**Setting the lattice parameter a of TaRu2 (P6_422) through the pressure**

This section finds the pressure that gives TaRu2 (P6_422) a lattice parameter a of 4.7577 Å. The tolerance is 0.0020 Å. PBEsol calculations in VASP 6.6.1 are used. Calculations can be done at 0, 2, 4 and 6 GPa only.

A first calculation at 0 GPa yields 4.7918 Å. The current result is too high. It is known that pressure usually shortens the lattice parameters. This points to 2 GPa, which gives 4.7798 Å.

Drawing a straight line through the last two results gives about 5.7 GPa. At 6 GPa, the nearest setting, the result is 4.7564 Å. That is close enough to 4.7577 Å. No further runs are needed.